Here the strain along [001] under uniaxial stress is varied until the calculated transverse strain of In2AsP (P-4m2) lies within 0.1 % of 0.4 %. All runs use PBEsol in Quantum ESPRESSO. Calculations are limited to a fixed set of settings, namely -2, -1, +1 and +2 %.

Starting at +1 %, the workflow obtains -0.3 %.

It is known that a crystal that is stretched in one direction usually shrinks across it. With the value so far too low, the workflow continues on the side this indicates and calculates -1 %, which yields 0.4 %. The value is close enough to the target, and the workflow ends the search at this point.